We determine the biaxial strain in the (0001) plane at which the density of states near the Fermi level of VMoSe2S2 (P-6m2) reaches 0.28 states/eV per atom within 0.01 states/eV per atom, using PBE+D3(BJ) calculations in VASP 6.6.1. Calculations are available only at the following settings: -1.2, 0, +1.2 and +2.4 %.

An initial run at +2.4 % gives 0.20 states/eV per atom. An extreme setting was tried first. Its result was too low, which leaves only the settings on one side of it. Of these, +1.2 % is run next and gives 0.21 states/eV per atom. Since the previous step was too small, the next setting is 0 %, with 0.25 states/eV per atom. A straight line through the last two runs reaches the target at about −0.9 %. The nearest available setting, −1.2 %, gives 0.28 states/eV per atom. The target of 0.28 states/eV per atom is thus reached within tolerance after four runs.